The question for this part of the work was at what biaxial strain in the (0001) plane the minimum direct gap of LiAsO3 (R-3) comes to 4.3 eV, within 0.1 eV. We answered it with r2SCAN calculations in VASP. All calculations start from structures that had previously been relaxed with PBEsol. Our runs are restricted to -1.6, -0.8, 0, +0.8 and +1.6 %, which means any answer must come from among these points.

Our starting point was 0 %, where the calculation gave 4.5 eV.

That was higher than wanted, but one run could not show which way to go, so we probed at +0.8 % as well and found 4.3 eV.

The result matches the target of 4.3 eV within the tolerance, and with two runs made the search was finished.